Among 14 crystals that contain boron, the one with a minimum direct gap of 5.2 eV, within 0.2 eV, was sought by calculating one candidate after another with PBEsol in the unnamed code. The candidates are listed below together with their mean atomic mass, known in advance.

| candidate | structure | mean atomic mass (u) |
|---|---|---|
| AlBO3 | R-3c | 17.2 |
| BAs | P6_422 | 42.9 |
| BN | P6_3/mmc | 12.4 |
| BAsO4 | I-4 | 25.0 |
| B2O3 | Cmc2_1 | 13.9 |
| B6P | R-3m | 13.7 |
| BaZnBO3F | P-6 | 40.1 |
| BAs | zinc blende | 42.9 |
| B6As | R-3m | 20.0 |
| BN | P4_2/mnm | 12.4 |
| BAs | wurtzite | 42.9 |
| BiB | zinc blende | 109.9 |
| BAs | P4_2/mnm | 42.9 |
| CsBH4 | F-43m | 24.6 |

Earlier results for crystals that contain boron show that those with a higher mean atomic mass mostly have a smaller minimum direct gap, and this guided the choice of candidates.

Starting with BaZnBO3F, the calculation yields 4.3 eV.

Being too low, the result leads to BAsO4, a candidate with a lower mean atomic mass of 25.0 u. Its calculation gives 5.1 eV.

That matches 5.2 eV within the tolerance, so this crystal is the one being looked for.